Screening of crystals of space group P6_3/mmc for density

The objective is to find, among 12 crystals of space group P6_3/mmc, a crystal whose density is 11.758 g/cm³ within 0.400 g/cm³. Each candidate is calculated separately with PET-OMat-S in UPET. The mean atomic mass of each candidate is already known and is listed below.

```json
[
  {"candidate": "TiFe2", "mean atomic mass (u)": 53.2},
  {"candidate": "Zr2CS", "mean atomic mass (u)": 56.6},
  {"candidate": "ScOs2", "mean atomic mass (u)": 141.8},
  {"candidate": "Hf3Bi", "mean atomic mass (u)": 186.1},
  {"candidate": "Ta2InC", "mean atomic mass (u)": 122.2},
  {"candidate": "InAu2", "mean atomic mass (u)": 169.6},
  {"candidate": "TaZn2", "mean atomic mass (u)": 103.9},
  {"candidate": "SrCuP", "mean atomic mass (u)": 60.7},
  {"candidate": "FeRu3", "mean atomic mass (u)": 89.8},
  {"candidate": "Zr3Al3C5", "mean atomic mass (u)": 37.7},
  {"candidate": "Mg3Pb", "mean atomic mass (u)": 70.0},
  {"candidate": "ZrC", "mean atomic mass (u)": 51.6}
]
```

Within crystals of space group P6_3/mmc, earlier results show a higher density for most of those with a higher mean atomic mass. This serves as a guide in choosing among the candidates. The initial candidate is InAu2, which gives 14.238 g/cm³. The result lies above the target, so Ta2InC is taken next because of its lower mean atomic mass of 122.2 u. It gives 12.835 g/cm³. A straight line through the last two results puts the target at a mean atomic mass of about 85.8 u. Of the remaining candidates, FeRu3 comes nearest (89.8 u), and it gives 11.532 g/cm³. This is the crystal in question, and no further candidates are examined.